The task was to identify which of 13 crystals that contain zinc has a formation energy of -1.061 eV/atom within 0.070 eV/atom. The formation energy was computed successively for individual candidates with MACE-MPA-0 in MACE. The candidates and their previously known mean atomic mass are as follows.

```
candidate     structure  mean atomic mass (u)
ZnCd3S4              Cm                  66.4
ZnCu5O6            Amm2                  39.9
Zn2Hg2SeS3          R3m                  88.4
Zn3TeO2          Cmc2_1                  59.3
ZnCdO2               Cm                  52.4
ZnPtSe2           P-3m1                 104.6
Zn2CdO3           I-4m2                  48.5
MgZnHg2S4          Pmm2                  77.4
ZnHg4S5             R3m                 102.8
Mg2ZnCdTe4          R3m                  92.1
MgZnGa2In2O8         Pm                  41.9
Ca3ZnO4            Cmmm                  31.2
BaSrZn2Ge2        P-6m2                  83.5
```

Among crystals that contain zinc, a higher mean atomic mass has mostly been found together with a higher formation energy in earlier results, and the selection of candidates was guided accordingly. The calculation for ZnCd3S4, taken first, gives -0.680 eV/atom. To lower the result, we selected a crystal with a lower mean atomic mass: ZnCdO2, at 52.4 u. Its calculation yields -1.333 eV/atom. Linear estimation from the two most recent results points to a mean atomic mass of about 58.2 u. Among the remaining crystals, Zn3TeO2, with 59.3 u, is closest and gave -1.060 eV/atom. With the tolerance met, this crystal is identified as the one sought.